It is to be determined at which strain along [100] under uniaxial stress the maximum atomic spin moment of Mn3CuAu2Sn2 (Amm2) reaches 3.332 μB, within 0.005 μB. This is answered by calculations with PBE in VASP. Calculations can be performed only at -1, 0, +1 and +2 %.

Starting at 0 %, the first result is 3.366 μB. As the value exceeds the target and the direction of change is not yet known, a further run at +1 % is carried out. It yields 3.407 μB.

From a linear estimate based on the last two results, the target is expected near -0.8 %. The closest setting that can be used is -1 %, where 3.332 μB is obtained. With this result inside the tolerance, the search is complete after three runs.

For reference, all runs are tabulated below in order of execution.

| strain (%) | max. spin moment of an atom (μB) |
|---|---|
| 0 | 3.366 |
| 1 | 3.407 |
| -1 | 3.332 |